Finding the pressure that gives ZrO2 (fluorite) a target change in volume per atom

We want to find the pressure that brings the change in volume per atom of ZrO2 (fluorite) to −2.04 %, give or take 0.10 %, using PBE in GPAW. Runs can be done at 2.5, 5, 7.5 and 10 GPa, but not at any setting in between or beyond.

The first run, at 2.5 GPa, gives −1.02 %. Starting at one end of the range gave a value above what we want. From here the search can only go one way, so we try 7.5 GPa. The result is −2.92 %. From a straight line through the two latest results, the target should be reached at about 5.2 GPa. Running at 5 GPa, the nearest option, gives −1.99 %. This lies within the tolerance, and we stop here after three runs.